Out of 15 point defects in crystals that contain vanadium, which one has a substitution energy of 3.33 eV, within 0.20 eV? We calculate substitution energy one candidate at a time with HSE06 in the unnamed plane-wave code.

The table below collects the distance to the site's neighbours of the candidates, as found in earlier calculations.

```
candidate  crystal structure                      defect  mean distance to neighbours (Å)
BiVO4                 I4_1/a  As-doped, cell of 24 atoms                            2.554
VPt3                  I4/mmm  Au-doped, cell of 32 atoms                            2.793
V3Co                   Pm-3n  Pt-doped, cell of 32 atoms                            2.629
Sr3V2O8                 R-3m   S-doped, cell of 52 atoms                            2.149
VRh                   P4/mmm  Mo-doped, cell of 32 atoms                            2.640
V3Ni                   Pm-3n  Nb-doped, cell of 32 atoms                            2.734
VIr                   P4/mmm   W-doped, cell of 32 atoms                            2.676
LuVO4               I4_1/amd   S-doped, cell of 36 atoms                            2.046
VB2                   P6/mmm  Hf-doped, cell of 24 atoms                            2.355
Ta2VO6              P4_2/mnm   S-doped, cell of 36 atoms                            2.317
V3Pd                   Pm-3n  Mo-doped, cell of 32 atoms                            2.785
CaV2O5                  Pmmn   S-doped, cell of 32 atoms                            2.065
VMo4Si2Ge             I4/mcm  Al-doped, cell of 32 atoms                            2.610
V5S4                    I4/m   I-doped, cell of 27 atoms                            2.651
MgVO3                   Cmcm   N-doped, cell of 40 atoms                            1.566
```

For point defects in crystals that contain vanadium, a larger distance to the site's neighbours has mostly gone with a lower substitution energy in earlier results, so that's a useful guide here. We start with S-doped Sr3V2O8, and its substitution energy comes out at 2.99 eV. This is too low. A crystal with a smaller distance to the site's neighbours is next. This is S-doped CaV2O5, with a distance to the site's neighbours of 2.065 Å. It gives 3.23 eV. This one meets the target of 3.33 eV within the tolerance, which makes it the crystal we were after.